The question is which of 14 films that contain cadmium reaches a surface energy of 0.41 J/m², with a tolerance of 0.02 J/m². Candidates are calculated individually with SevenNet-l3i5 in SevenNet.

Earlier calculations provide the mean nearest-neighbour distance of all candidates. They are collected in the table below.

| candidate | crystal structure | film | mean nearest-neighbour distance (Å) |
|---|---|---|---|
| CdTe(10-10) | P3_221 | 9.3 Å | 2.80 |
| ZnCdTeSe(11-20) | R3m | 6.6 Å | 2.54 |
| CdSnO3(001) | C2/m | 14.1 Å | 2.09 |
| CdSO4(100) | Pmn2_1 | 9.9 Å | 1.62 |
| CdGeAs2(110) | I-42d | 4.2 Å | 2.45 |
| Cd4Se3S(010) | Cm | 6.5 Å | 2.58 |
| CaCd2P2(11-20) | P-3m1 | 8.5 Å | 2.66 |
| Zn2CdHg3Te6(010) | Cm | 20.1 Å | 2.74 |
| Cd2SnF6(100) | I4/mmm | 4.0 Å | 2.22 |
| Cd3Te2Se(010) | Imm2 | 20.2 Å | 2.74 |
| MgZnCd2S2O2(110) | Amm2 | 5.2 Å | 2.10 |
| MgZn2Cd2Te5(010) | Imm2 | 4.5 Å | 2.68 |
| MgCd3Se3S(11-20) | R3m | 4.2 Å | 2.53 |
| Cd2SnO4(010) | Pbam | 10.0 Å | 2.13 |

The candidates are films that contain cadmium. For such films that contain cadmium, earlier results link a larger mean nearest-neighbour distance with a lower surface energy in most cases. The choice relies on this link.

MgZnCd2S2O2(110) is calculated first and gives 0.64 J/m².

Since the value is above the target, a crystal with a larger mean nearest-neighbour distance is chosen next. This is CdGeAs2(110) (2.45 Å), which gives 0.40 J/m².

The result matches the target of 0.41 J/m² within the tolerance, so this crystal is the one sought.